# A target formation energy among crystals of space group R3m

Among 11 crystals of space group R3m, one with a formation energy within 0.040 eV/atom of −0.219 eV/atom is sought. Calculations with MS0 in VASP 6.6.1 are run for one candidate at a time.

The table below lists the mean nearest-neighbour distance of each candidate, taken from earlier calculations.

```
candidate    mean nearest-neighbour distance (Å)
GeSnSeS                                   2.7039
Ga2In2Sb3As                               2.6607
CaZrPI                                    2.8005
Ga2In2AsN3                                2.0600
ZrPbPI                                    2.8041
BaZrPI                                    2.8761
SrZrPI                                    2.8478
In7As3P4                                  2.5849
Zn2HgS3                                   2.3696
Ga2In2AsP3                                2.4273
MgZn2S3                                   2.3595
```

Guided by earlier results for crystals of space group R3m, the search assumes that a larger mean nearest-neighbour distance mostly means a lower formation energy.

1. The first candidate is Ga2In2Sb3As, and its formation energy comes out as −0.116 eV/atom.
2. That is too high, so a crystal with a larger mean nearest-neighbour distance comes next: GeSnSeS, with 2.7039 Å. It gives −0.232 eV/atom.

The search ends here, since this crystal meets the target of −0.219 eV/atom.